Selection from crystals that contain selenium by maximum instantaneous d-shell moment

Target: a maximum instantaneous d-shell moment of 1.57 μB within 0.10 μB, among 13 crystals that contain selenium. Each candidate was calculated individually with PBEsol+DMFT using w2dynamics 1.1.5 on the bands of Quantum ESPRESSO 7.5. Structural relaxation was carried out beforehand with PBEsol. The calculations assume a paramagnet at 600 K.

Earlier calculations give the following values of the maximum lasting d-shell moment for the candidates.

| candidate | max. lasting moment of a d shell (μB) |
|---|---|
| Ba2CoCu2Se2O2 (I4/mmm) | 2.636 |
| Fe2Se2S (C2) | 0.355 |
| NiSe (NiAs type) | 0.153 |
| Ba2TiMnSe6 (P-3m1) | 2.973 |
| MnIn2AgSe2S2 (Fmm2) | 4.156 |
| MnSe (NiAs type) | 4.009 |
| MoSe2 (Pa-3) | 1.666 |
| BaNiSe3 (P6_3/mmc) | 0.138 |
| Mn4Se3S (P-43m) | 4.419 |
| Fe4SeS5 (C2) | 0.247 |
| TiSe (NiAs type) | 0.182 |
| MgVSe2 (C2/m) | 2.975 |
| Sr2Fe2Se2OF2 (I4/mmm) | 3.785 |

Earlier results for crystals that contain selenium show that those with a larger maximum lasting d-shell moment mostly have a larger maximum instantaneous d-shell moment. This trend guided the choice of candidates. The search starts with BaNiSe3, which gives 0.98 μB. This is below the target, so a crystal with a larger maximum lasting d-shell moment was chosen next: MoSe2, whose maximum lasting d-shell moment is 1.666 μB. It gives 2.31 μB. The linear estimate from the last two results is a maximum lasting d-shell moment of about 0.816 μB. The closest remaining candidate is Fe2Se2S, with 0.355 μB, and it yields 1.68 μB. Since the value exceeds the target, TiSe was taken next because of its smaller maximum lasting d-shell moment of 0.182 μB. The result is 1.65 μB. The result matches the target of 1.57 μB within the tolerance, so this is the crystal sought.